Calculations with r2SCAN in the unnamed plane-wave code are used to find, among 11 crystals that contain caesium, a crystal whose mean nearest-neighbour distance equals 2.789 Å to within 0.040 Å. Only one candidate is calculated at a time. Known values of the mean atomic mass are collected for every candidate in the table below.

```
candidate	structure	mean atomic mass (u)
Cs2SnF6	Fm-3m	55.39
CsK3I2Cl2	I4/mmm	71.86
Cs4Au6S5	P31m	124.92
CsSeO4	I4_1/amd	45.98
CsSnBr3	Pnma	98.27
CsInS2	I4/mcm	77.96
CsRbK2Nb4O12	I4/mmm	43.01
Cs2TlMoF6	Fm-3m	68.01
Cs2Pb2Br3Cl3	P-4m2	102.63
Cs2AuBiI6	P4/mmm	143.32
Cs2HgGeCl6	Amm2	75.17
```

For crystals that contain caesium, a higher mean atomic mass has been found in earlier results to go mostly with a larger mean nearest-neighbour distance, and the selection was guided accordingly. Starting with CsRbK2Nb4O12, a value of 2.183 Å is obtained. As the value falls short of the target, a candidate with a higher mean atomic mass is chosen, namely CsInS2 (77.96 u), which yields 2.752 Å. This crystal is thus the one sought, and no further candidates were calculated. In total, two runs were made.